The search concerns 8 crystals that contain lithium, of which one with an elastic constant C11 of 31 GPa (within 1 GPa) is wanted. Each elastic constant C11 is calculated separately with SevenNet-0 in SevenNet. The candidates are listed below together with their mean nearest-neighbour distance, taken from earlier calculations.

| candidate | mean nearest-neighbour distance (Å) |
|---|---|
| Li3P (Fm-3m) | 2.58 |
| Li2F (CdI2 type) | 2.07 |
| Li2InCd (Heusler) | 2.90 |
| K2LiAlF6 (Fm-3m) | 2.07 |
| LiGaSe2 (I-42d) | 2.48 |
| Li2CdGe (Heusler) | 2.79 |
| LiScRhSb (F-43m) | 2.80 |
| NaLiHg (P-6m2) | 3.05 |

Earlier results for crystals that contain lithium indicate that a larger mean nearest-neighbour distance mostly comes with a lower elastic constant C11, and the candidates are chosen with this in mind.

1. The search starts with Li2F, giving 55 GPa.
2. This is too high, so a crystal with a larger mean nearest-neighbour distance is taken next: LiGaSe2, with 2.48 Å. It gives 45 GPa.
3. With a straight line through the last two results, the target is placed at a mean nearest-neighbour distance of about 3.05 Å. Of the candidates left, NaLiHg is nearest, at 3.05 Å, and the result is 25 GPa.
4. The last two results, joined by a straight line, suggest a mean nearest-neighbour distance of about 2.88 Å. Among those left, Li2InCd (2.90 Å) is closest, and it gives 32 GPa.

This crystal is therefore the one sought, and the search is ended.